The biaxial strain in the (010) plane is varied for Mo2Te3S (Imm2). The aim is a minimum direct gap of 0.675 eV, with a tolerance of 0.010 eV. VASP computes each run with r2SCAN+rVV10. We can run the calculation at -1, -0.5, 0, +0.5 and +1 %, and at no other setting.

The search begins at 0 %. This gives 0.727 eV.

This is too high. One run does not show which way to go. A second run at +0.5 % gives 0.676 eV.

That lies within the tolerance. The search took two runs.